MnPO4 (Cmcm): the biaxial strain in the (001) plane required for a given volume per atom

The question was at which biaxial strain in the (001) plane the volume per atom of MnPO4 (Cmcm) reaches 11.295 Å³, within 0.030 Å³. It was answered by calculations with PBE in VASP. Runs can only be carried out at the following settings: -2, -1, 0, +1 and +2 %.

The search was started at +1 %, where 11.345 Å³ was obtained.

It is known that stretching a crystal usually gives it more volume. With the current value too high, the search was therefore moved to -1 %, where 11.066 Å³ was found.

Between -1 % and +1 % the target is passed, so the next run was placed at 0 %, which gave 11.204 Å³.

The search ended without a suitable setting. The results for 0 % and +1 %, which are neighbours among the available settings, enclose the target of 11.295 Å³, yet both lie outside the tolerance. +1 % comes closest, at 11.345 Å³, and linear interpolation between the two gives about +0.6 % for the target.